# Finding the shear strain between [1-100] and [11-20] that gives TiNbC2 (R-3m) the wanted Fermi velocity

We look for the shear strain between [1-100] and [11-20] that gives TiNbC2 (R-3m) a Fermi velocity of 6.08 ×10⁵ m/s, within 0.01 ×10⁵ m/s, using PBEsol calculations in SIESTA. For this exercise, the available settings are limited to 0, +1.8, +3.6 and +5.4 %.

At 0 %, the first run gives 6.21 ×10⁵ m/s. Since the starting setting was an extreme one and its result came out too high, the search can only move in one direction. Trying +1.8 % gives 6.18 ×10⁵ m/s. Further along the same way, at +3.6 %, the result is 6.14 ×10⁵ m/s. Taking a straight line through the last two points, the target falls at about +6.3 %. Running at the nearest setting, +5.4 %, gives 6.08 ×10⁵ m/s. The target of 6.08 ×10⁵ m/s is now met within the tolerance, and the search is complete.

For reference, here are the runs just described, listed in the order in which they were done.

```
strain (%)  mean Fermi velocity (×10⁵ m/s)
0                                     6.21
1.8                                   6.18
3.6                                   6.14
5.4                                   6.08
```